Calculations with HSE06@PBE in GPAW 26.7.0 were used to find the number of layers at which the minimum direct gap of ZrCl2 (R3m) came to 2.12 eV, to within 0.01 eV. The calculations used structures previously relaxed with PBE+D3(BJ). Runs were available for 1, 2, 3 and 5 layers, and only for these.

Starting at 5 layers, the calculation returned 2.03 eV.

The value from the first run was too low. That run had used an extreme setting, so all remaining settings lay on one side of it, and 2 layers came next, giving 2.12 eV.

The search ended here, since the result was within the tolerance.